Using PBEsol in VASP, we calculate the density of candidates from a set of 14 crystals that contain oxygen, one at a time, until one lies within 0.100 g/cm³ of 5.731 g/cm³.

The table below lists the mean atomic mass of each candidate, which is already known.

```
candidate          structure  mean atomic mass (u)
Ca2TiSnO6                 R3                  34.3
NiAsO3                  R-3c                  36.3
Al2MoO6                P-31m                  27.3
VCu4O4                   I-4                  41.0
YScIn2O6                  R3                  45.9
ZrSiO                 P4/nmm                  45.1
LuBO3                   R-3c                  46.8
K8Si3SnO12                Pm                  29.5
CuAg2O3                 C2/c                  54.5
Tl2CuAuO2               C2/m                 116.9
NaSrHfBiO6             F-43m                  59.4
BaMoO3      cubic perovskite                  56.3
LaGa2FeO6              I-42m                  43.0
ZrSnO3                   R3m                  51.6
```

We can use a trend from earlier results here. For crystals that contain oxygen, those with a higher mean atomic mass mostly also have a higher density.

First we calculate LuBO3 and get 6.908 g/cm³. Too high. We pick K8Si3SnO12, whose mean atomic mass is lower at 29.5 u, and obtain 3.293 g/cm³. Drawing a straight line through the last two points, we expect the target near a mean atomic mass of 41.2 u. We pick VCu4O4 (41.0 u), the nearest remaining, and get 6.191 g/cm³. The last two results give a linear estimate of about 39.2 u for the mean atomic mass. Of the crystals still left, NiAsO3 is closest at 36.3 u. Its result is 5.672 g/cm³. With this result, the crystal we were after has been found.